At which pressure would the volume per atom of AlInSe3 (R-3c) come to 21.812 Å³, within 0.100 Å³? We answered this with PET-OMat-S+D3(BJ) runs in UPET 0.3.1. Only the settings 0, 2, 4, 6 and 8 GPa were accessible to the calculations.

The search began at 0 GPa, with a result of 22.578 Å³.
4 GPa came next and gave 21.319 Å³. It was chosen because the value had been too high and pressure lowers the volume per atom.
A linear estimate from the last two runs put the target near 2.4 GPa, so we ran at 2 GPa, the closest setting available. It gave 21.880 Å³.
That result lay close enough to the target of 21.812 Å³, so no further runs were made.